Calculations with PET-OMAD-S in UPET are used to find which of 13 crystals of three elements has an elastic constant C33 of 171.6 GPa, within 8.0 GPa. They are made for one candidate at a time.

The following table gives, for each candidate, the mean nearest-neighbour distance obtained in earlier calculations.

| candidate | structure | mean nearest-neighbour distance (Å) |
|---|---|---|
| BaSnS3 | P6_3/mmc | 2.72 |
| InB3P4 | I-42m | 2.05 |
| ZnAl2Te4 | P-42m | 2.64 |
| SrZn3Cu2 | P6/mmm | 2.64 |
| Pd6SiGe2 | P-6 | 2.48 |
| GaInSe2 | P4/mmm | 2.82 |
| Ga3In5N8 | P-4 | 2.02 |
| YInN2 | P4/mmm | 2.38 |
| Ta2CS | R-3m | 2.29 |
| LuMg6Sc | P-6m2 | 3.16 |
| TiTaGe2 | R-3m | 2.57 |
| VPdGe | P4/nmm | 2.54 |
| Al2BP3 | P3m1 | 2.17 |

Within crystals of three elements, earlier results show a larger mean nearest-neighbour distance mostly paired with a lower elastic constant C33, and this is what guides the choice here.

The search starts with Al2BP3. Its elastic constant C33 is 223.5 GPa. This is too high, so the next candidate should have a larger mean nearest-neighbour distance: YInN2, with a mean nearest-neighbour distance of 2.38 Å. It gives 294.9 GPa. Contrary to the rule of thumb, YInN2 lies further from the target. Evidently the mean nearest-neighbour distance is not the whole story, and we continue. To bring the value down, we move to a larger mean nearest-neighbour distance and take GaInSe2, at 2.82 Å. The calculation gives 92.3 GPa. To bring the value up, we move to a smaller mean nearest-neighbour distance and take VPdGe, at 2.54 Å. The calculation gives 317.8 GPa. Joining the last two results by a straight line, we expect the target at a mean nearest-neighbour distance of about 2.72 Å. Among those left, BaSnS3 (2.72 Å) is nearest and gives 100.6 GPa. Too low. Following the rule of thumb, we choose TiTaGe2, whose mean nearest-neighbour distance of 2.57 Å is smaller, and find 175.5 GPa. Since the result is within the tolerance, the search has found its crystal.